**Density among crystals that contain bismuth**

This entry searches 8 crystals that contain bismuth for a density of 5.199 g/cm³, allowing a deviation of 0.200 g/cm³. Each candidate is calculated separately with SevenNet-0 in SevenNet 0.13.0.

The mean atomic mass is already known for each candidate and is listed below:

<table>
<tr><th>candidate</th><th>structure</th><th>mean atomic mass (u)</th></tr>
<tr><td>Co4GeBi</td><td>P-6m2</td><td>86.22</td></tr>
<tr><td>Pd3Bi2S2</td><td>R-3m</td><td>114.48</td></tr>
<tr><td>PbBi</td><td>CsCl type</td><td>208.09</td></tr>
<tr><td>AlIn2Bi3</td><td>P3m1</td><td>147.26</td></tr>
<tr><td>Li2Cu4BiAsO8</td><td>P4mm</td><td>42.50</td></tr>
<tr><td>In2BiAs</td><td>P-4m2</td><td>128.39</td></tr>
<tr><td>GaIn2BiS6</td><td>R3</td><td>70.07</td></tr>
<tr><td>Sr2CuBiO6</td><td>Fm-3m</td><td>54.38</td></tr>
</table>

The selection is guided by a trend found earlier for crystals that contain bismuth: those with a higher mean atomic mass tend to have a higher density.

The first calculation concerns PbBi, and the result is 10.782 g/cm³. Being too high, this result points to a crystal with a lower mean atomic mass. The choice falls on GaIn2BiS6 (70.07 u), which yields 5.070 g/cm³. Since this result is within the tolerance, the crystal in question is the one looked for.